## A crystal with a chosen effective hole mass among crystals of space group Pna2_1

Finding which of the 16 crystals of space group Pna2_1 has an effective hole mass of 0.757 mₑ, within 0.090 mₑ, meant calculating the candidates one after the other, which I did with r2SCAN in VASP. The table below lists the band gap of each candidate, taken from earlier calculations.

| candidate | band gap (eV) |
|---|---|
| ZnSiN2 | 3.90 |
| MgGeP2 | 1.70 |
| MnSiN2 | 2.47 |
| MgGeAs2 | 1.27 |
| LiAlO2 | 5.90 |
| ZnSnN2 | 0.54 |
| Sc2O3 | 4.75 |
| LiAlSe2 | 3.85 |
| LiGaSe2 | 2.73 |
| ZnGeN2 | 2.30 |
| MgGeN2 | 3.33 |
| CdP2 | 1.64 |
| MgGeSb2 | 0.64 |
| InAlN2 | 2.07 |
| LiInSe2 | 2.19 |
| LiGaO2 | 3.92 |

Since earlier results for crystals of space group Pna2_1 show that a larger band gap mostly comes with a larger effective hole mass, I let this guide the choice.

For ZnGeN2, the first one I calculated, the result was 0.559 mₑ. Since the result was below the target, I moved to LiGaSe2, with a larger band gap of 2.73 eV, and got 0.600 mₑ. From a straight line through the last two results I estimated a band gap of about 4.38 eV, and Sc2O3, at 4.75 eV, was the closest one still untried. Its result was 2.475 mₑ. To bring the value down, the next candidate needed a smaller band gap, so I took LiAlSe2 (3.85 eV), which gave 0.759 mₑ. That matches 0.757 mₑ, so this crystal is the one the search was after.